This search varies the biaxial strain in the (100) plane for PtIrW2 (Pmm2). The target Fermi velocity is 4.957 ×10⁵ m/s, within 0.020 ×10⁵ m/s. Each run is a calculation with optB88-vdW in SIESTA. The available settings are -2.25, -1.5, -0.75 and 0 %. No other setting can be run.

Start at 0 %. The run gives 5.222 ×10⁵ m/s. The value from the first run is too high. That run used an extreme setting, so only one direction is left. We take −0.75 % next. The result is 5.107 ×10⁵ m/s. A straight line through the last two runs reaches the target at about −1.73 %. The nearest available setting is −1.5 %. It gives 4.970 ×10⁵ m/s. This is within the tolerance. The search ends.